The goal is a Debye temperature of 626.58 K for SnO2 (rutile), give or take 30.00 K. The question is what share of Sn replaced by Si gets there. We use PBEsol calculations in VASP to find out. Runs were possible at a fixed set of settings only. These were 25, 50, 75 and 100 %.

The search begins at 75 %, with a result of 860.68 K. That is too high. One run does not show which way to go, so we try 100 %. It gives 1169.74 K.

Fitting a straight line to the last two runs gives about 56 %. So the next run is at 50 %. It gives 623.78 K. The value is within the tolerance. No further runs are needed.